Which of the 14 films with (110) faces has a surface energy of 2.105 J/m², to within 0.100 J/m²? The surface energy is calculated for one candidate at a time with PBEsol in VASP.

Each candidate's mean nearest-neighbour distance has already been calculated. The values are summarised in the table below.

```json
[
  {"candidate": "NiCu2Ag(110)", "crystal structure": "P4mm", "film": "7.6 Å", "mean nearest-neighbour distance (Å)": 2.440},
  {"candidate": "HfTi2N3(110)", "crystal structure": "I4/mmm", "film": "8.7 Å", "mean nearest-neighbour distance (Å)": 2.056},
  {"candidate": "InSb(110)", "crystal structure": "zinc blende", "film": "4.6 Å", "mean nearest-neighbour distance (Å)": 2.784},
  {"candidate": "HfC(110)", "crystal structure": "rock salt", "film": "4.9 Å", "mean nearest-neighbour distance (Å)": 2.247},
  {"candidate": "AlGaAu(110)", "crystal structure": "half-Heusler", "film": "6.4 Å", "mean nearest-neighbour distance (Å)": 2.607},
  {"candidate": "Al4Cu(110)", "crystal structure": "I4/mmm", "film": "8.0 Å", "mean nearest-neighbour distance (Å)": 2.642},
  {"candidate": "W2MoSi6(110)", "crystal structure": "Fmmm", "film": "5.9 Å", "mean nearest-neighbour distance (Å)": 2.423},
  {"candidate": "Co2NiPd(110)", "crystal structure": "Pmmm", "film": "8.3 Å", "mean nearest-neighbour distance (Å)": 2.409},
  {"candidate": "Mn2AlCu(110)", "crystal structure": "Pmmm", "film": "8.6 Å", "mean nearest-neighbour distance (Å)": 2.550},
  {"candidate": "CsTlICl(110)", "crystal structure": "P4mm", "film": "13.7 Å", "mean nearest-neighbour distance (Å)": 3.115},
  {"candidate": "Ta3Mo3N4(110)", "crystal structure": "P4mm", "film": "8.5 Å", "mean nearest-neighbour distance (Å)": 2.081},
  {"candidate": "Ru2SiGe(110)", "crystal structure": "P4/mmm", "film": "6.3 Å", "mean nearest-neighbour distance (Å)": 2.490},
  {"candidate": "Co(110)", "crystal structure": "fcc", "film": "6.1 Å", "mean nearest-neighbour distance (Å)": 2.353},
  {"candidate": "InAs(110)", "crystal structure": "zinc blende", "film": "10.9 Å", "mean nearest-neighbour distance (Å)": 2.624}
]
```

Earlier results for films with (110) faces show that those with a larger mean nearest-neighbour distance mostly have a lower surface energy, and this guides the choice of the next candidate. For the first candidate, NiCu2Ag(110), the result is 1.646 J/m². Since the value is too low, Co(110) is tried next because of its smaller mean nearest-neighbour distance of 2.353 Å. Its result is 2.881 J/m². The last two results, joined by a straight line, indicate a mean nearest-neighbour distance of around 2.408 Å. The closest candidate still available is Co2NiPd(110) (2.409 Å). Its result is 2.041 J/m². As this falls within the tolerance, the search ends with this crystal after three runs.